**Screening crystals of space group Imm2 that contain oxygen for a given maximum zone-centre phonon frequency without LO shift**

Which of the 11 crystals of space group Imm2 that contain oxygen has a maximum zone-centre phonon frequency without LO shift of 824.85 cm⁻¹, to within 20.00 cm⁻¹? Calculations with MACE-MPA-0+D3(BJ) in MACE answer this, taking one candidate at a time. The mean atomic mass of each candidate, known beforehand, is given in the table.

| candidate | mean atomic mass (u) |
|---|---|
| KNO2 | 21.28 |
| LaYAl2O6 | 37.78 |
| TiAl2PbO6 | 40.50 |
| BaCaTi2O6 | 36.91 |
| Al2SnPbO6 | 47.59 |
| Si2SnCO8 | 26.24 |
| HfAl2PbO6 | 53.56 |
| Si2SnPbO8 | 42.51 |
| LiNO2 | 13.24 |
| NaNO2 | 17.25 |
| ZrAl2PbO6 | 44.84 |

Rule from earlier results, limited to crystals of space group Imm2 that contain oxygen: a higher mean atomic mass mostly goes with a lower maximum zone-centre phonon frequency without LO shift. This rule guides the choice. Starting with HfAl2PbO6, the calculated maximum zone-centre phonon frequency without LO shift is 753.22 cm⁻¹. The value is below the target, which calls for a lower mean atomic mass. Al2SnPbO6, at 47.59 u, gives 746.56 cm⁻¹. The result for Al2SnPbO6 does not follow the rule of thumb and moves away from the target. The mean atomic mass alone does not govern the outcome. The search continues. Since the value lies below the target, ZrAl2PbO6 is chosen for its lower mean atomic mass of 44.84 u. It yields 738.69 cm⁻¹. Deviation: the result for ZrAl2PbO6 lies further from the target, although its mean atomic mass suggested otherwise. The mean atomic mass is not decisive by itself. The search is continued. Since the value lies below the target, Si2SnPbO8 is chosen for its lower mean atomic mass of 42.51 u. It yields 814.36 cm⁻¹. This is the crystal sought. The search is complete after four runs.